Our target is a Debye temperature of 263.4 K for AlCdAsSe (R3m), with a tolerance of 0.9 K. The setting we vary is the share of Al replaced by Ga, and each run uses r2SCAN in VASP 6.6.1. Only the settings 0, 33.3, 66.7 and 100 % can be used for runs.

At 33.3 %, the first calculation gives 269.1 K.
Since the result is too high and a single point says nothing about the direction, we add a run at 0 %, which gives 275.6 K.
The linear estimate from the last two runs is about 63 %, so the next run is at 66.7 %, the nearest available setting. It gives 263.6 K.
The result is within the tolerance, which ends the search.